The volume per atom of ZnHg3Se2S2 (P3m1) as a function of strain along [1-100] under uniaxial stress

Goal: a volume per atom of 26.19 Å³ for ZnHg3Se2S2 (P3m1), within 0.01 Å³, by choice of strain along [1-100] under uniaxial stress. The runs are done with r2SCAN in VASP 6.6.1. The choice of settings is limited to -0.5, 0, +0.5 and +1 %.

Starting at 0 % gives 26.12 Å³. It is known that stretching a crystal usually gives it more volume. The value so far is too low, so the next run uses +0.5 %, with a result of 26.16 Å³. A straight line through the last two runs reaches the target at about +0.88 %. The nearest available setting is +1 %, which gives 26.19 Å³. The deviation from the target of 26.19 Å³ is within the tolerance, so no further runs are needed.

For reference, the runs described so far appear below in the order they were made.

| strain (%) | volume per atom (Å³) |
|---|---|
| 0 | 26.12 |
| 0.5 | 26.16 |
| 1 | 26.19 |